# How the volume per atom of Sr2HfFeO6 (Fm-3m) depends on strain along [001] under uniaxial stress: status of the search

For Sr2HfFeO6 (Fm-3m), I want to know at which strain along [001] under uniaxial stress the volume per atom equals 12.519 Å³ to within 0.010 Å³. I run the unnamed code with PBE at a series of settings to find out. My runs are restricted to -2, -1, 0, +1 and +2 %.

My first calculation was at −2 %. The result is 12.252 Å³. The value so far was too low. Since stretching a crystal usually gives it more volume, I moved to 0 %, on the side this points to, and obtained 12.380 Å³.

On a linear estimate through the last two runs, the target lies at about +2.2 %. I used +2 %, the nearest available, and obtained 12.521 Å³. That is close enough to the target of 12.519 Å³, and the search ends here.

For reference, here are the runs from this report in the order in which I carried them out.

| strain (%) | volume per atom (Å³) |
|---|---|
| −2 | 12.252 |
| 0 | 12.380 |
| 2 | 12.521 |